Carbon-doped crystals: screening by gap between filled and empty levels

Search among 12 carbon-doped crystals for one with a gap between filled and empty levels of 0.88 eV, with a tolerance of 0.05 eV. The gap between filled and empty levels of each candidate is calculated in turn, with r2SCAN in the unnamed plane-wave code. The table below collects the change in volume per atom of each candidate, known from previous calculations.

| candidate | crystal structure | defect | change in volume (%) |
|---|---|---|---|
| In6As5P | P3m1 | C-doped, cell of 48 atoms | -2.26 |
| ZnAlNO | Pca2_1 | C-doped, cell of 32 atoms | 1.09 |
| Zn3N2 | Ia-3 | C-doped, cell of 40 atoms | 0.33 |
| Ta2O5 | Cmmm | C-doped, cell of 28 atoms | 0.19 |
| Sc4In3N7 | C2/m | C-doped, cell of 28 atoms | 0.84 |
| YSc2In2N5 | Imm2 | C-doped, cell of 30 atoms | 0.91 |
| Si2Ge3SnN8 | Pm | C-doped, cell of 28 atoms | 1.30 |
| Li4HN | I4_1/a | C-doped, cell of 60 atoms | 1.37 |
| ScTaO4 | P2/c | C-doped, cell of 24 atoms | 2.12 |
| Sr6GaN5 | P6_3/mcm | C-doped, cell of 24 atoms | 1.09 |
| AlGa5P3N3 | P3m1 | C-doped, cell of 36 atoms | -0.19 |
| Cu2ZnSnS4 | I-4 | C-doped, cell of 32 atoms | -2.57 |

Guiding the choice: in earlier results for carbon-doped crystals, those with a larger change in volume per atom mostly had a larger gap between filled and empty levels. The search starts with C-doped Sc4In3N7, whose gap between filled and empty levels comes out at 0.00 eV. With the value too low, C-doped ScTaO4 comes next for its larger change in volume per atom of 2.12 %, and it gives 1.40 eV. The linear estimate from the last two results is a change in volume per atom of about 1.64 %. Of the crystals left, C-doped Li4HN, at 1.37 %, is nearest, and it gives 1.00 eV. The result lies above the target, so the search moves to a smaller change in volume per atom. C-doped ZnAlNO, at 1.09 %, gives 0.90 eV. This is the crystal we were looking for, so the search stops here.